### Search among crystals that contain indium for a given transverse speed of sound

Task: among 10 crystals that contain indium, find one with a transverse speed of sound of 3.1 km/s (tolerance 0.1 km/s). Method: MACE-MPA-0, in MACE, one candidate per run. The mean atomic mass of each candidate is already known:

| candidate | structure | mean atomic mass (u) |
|---|---|---|
| In2AgAu2 | P-3m1 | 146.3 |
| Zn2GaIn3O8 | R-3m | 48.1 |
| InCoCu | P3m1 | 79.1 |
| Na5InGe2 | P2_1/m | 46.9 |
| GaIn3As4 | P-43m | 89.2 |
| GaIn6Sb7 | R3 | 115.1 |
| Sc2Ga3In3O12 | R3 | 41.8 |
| Al2In4B2Sb7As | Amm2 | 91.4 |
| In2Ni3Au2 | Cm | 114.2 |
| Eu2Al3In | R-3m | 83.3 |

Earlier results for crystals that contain indium show that those with a higher mean atomic mass mostly have a lower transverse speed of sound. This guides the choice among the candidates. The first candidate is Al2In4B2Sb7As. Its transverse speed of sound: 1.9 km/s. Since the last result is too low, the next candidate has a lower mean atomic mass: Sc2Ga3In3O12, at 41.8 u, giving 3.3 km/s. The linear estimate for the mean atomic mass is about 48.9 u, and of the remaining candidates Zn2GaIn3O8 comes nearest, with 48.1 u. It gives 3.1 km/s. The result matches the target 3.1 km/s, so this is the crystal looked for. The search stops after three runs.